Locating a prescribed maximum zone-centre phonon frequency without LO shift within crystals of four elements

This section searches 10 crystals of four elements for a maximum zone-centre phonon frequency without LO shift of 439 cm⁻¹, with a tolerance of 20 cm⁻¹. The calculations use PET-OMat-S+D3(BJ) in UPET 0.3.1 and proceed candidate by candidate. The mean atomic mass of every candidate is already known. The table lists it.

```
candidate     structure  mean atomic mass (u)
GaAgTeS      I2_12_12_1                 84.31
Li2CdSnS4         I-42m                 46.66
Ga2In2Sb3As          Cm                101.16
K3Cr2CuO8         P-3m1                 29.49
In4BSb3As2           Cm                 98.52
BiPTe2Se            R3m                114.83
Ta2NbVO10          Pmm2                 47.55
WMoSe2S2           P3m1                 83.64
W2MoSeS5             Cm                 78.10
Al2GaSbP2         I-4m2                 51.23
```

Among crystals of four elements, a higher mean atomic mass has in earlier results mostly gone together with a lower maximum zone-centre phonon frequency without LO shift. The search draws on this tendency.

1. The first candidate is K3Cr2CuO8. Its maximum zone-centre phonon frequency without LO shift comes out as 953 cm⁻¹.
2. The result exceeds the target. We therefore turn to GaAgTeS, whose mean atomic mass of 84.31 u is higher. Its value is 316 cm⁻¹.
3. The last two results define a straight line. It reaches the target at a mean atomic mass of roughly 73.72 u, so W2MoSeS5, at 78.10 u, is next. Its value is 433 cm⁻¹.

This meets the target of 439 cm⁻¹ within the tolerance. The crystal sought has been found after three runs.